### Adjusting the share of Ge replaced by Ti to obtain a target maximum zone-centre vibration frequency for GeO2 (P3_121)

Calculations with PBEsol in VASP 6.6.1 were used to establish the share of Ge replaced by Ti at which GeO2 (P3_121) attained a maximum zone-centre vibration frequency of 900.93 cm⁻¹, with a tolerance of 4.00 cm⁻¹. The grid of settings comprised 0, 33.3, 66.7 and 100 % only.

The search began at 33.3 %, where the value was 944.55 cm⁻¹. A second run was needed to determine the direction, because the value was too high. At 66.7 % it gave 952.90 cm⁻¹. Since the previous step went the wrong way, a run at 0 %, on the opposite side, was carried out. It yielded 902.18 cm⁻¹. With this result inside the tolerance, the search ended.

All runs described above are listed in the table below in the order in which they were performed.

| share replaced (%) | max. vibration at Γ (cm⁻¹) |
|---|---|
| 33.3 | 944.55 |
| 66.7 | 952.90 |
| 0 | 902.18 |